The band gap of Si7SnC8 (P3m1) as a function of shear strain between [11-20] and [0001]

For Si7SnC8 (P3m1), we search for the shear strain between [11-20] and [0001] that gives a band gap of 1.343 eV within 0.020 eV. The runs use HSE06@PBE in GPAW. We used structures relaxed with PBE. Calculations are available only at 0, +2.25, +4.5 and +6.75 %.

The search begins at 0 %, with a result of 1.740 eV. The search began at an end of the available settings. That result exceeds the target. The next candidate is +4.5 %, on the only side left. It yields 1.507 eV.

Drawing a straight line through the last two results points to about +7.7 %. At the nearest setting, +6.75 %, the result is 1.338 eV. The tolerance is met, and the search ends here.